Using VASP at the PBEsol level, we search for the share of Ni replaced by Pd that brings the formation energy of YAlNi (P-62m) to -0.6104 eV/atom within 0.0100 eV/atom. The accessible settings are limited to 0, 33.3, 66.7 and 100 %.

We start at 100 % and obtain -0.8808 eV/atom. Here the first setting, taken from one end of the range, gave too low a result. Consequently, the search moves to 66.7 %, which gives -0.7810 eV/atom. Linear estimation from the last two points suggests about 10 %, so 0 % is run next, yielding -0.6092 eV/atom. This value is within the tolerance, and the search stops here after three runs.